The question is at which share of Zr replaced by Ti the lattice parameter c of YZr2Hf (Pmm2) reaches 5.794 Å, within 0.007 Å. I answer it with PBE calculations in Quantum ESPRESSO 7.5. I can run the calculations at 0, 25, 50, 75 and 100 % and at no other settings.

The first result, at 25 %, is 5.763 Å. Too low so far, and one point does not show which way to move. A second run at 75 % gives 5.707 Å.

Since the last step moves away from the target, I run 0 % instead and get 5.797 Å. This lies within the tolerance, so I stop the search.

For reference, this table collects every run from the text above, in the order in which I ran them.

| share replaced (%) | c (Å) |
|---|---|
| 25 | 5.763 |
| 75 | 5.707 |
| 0 | 5.797 |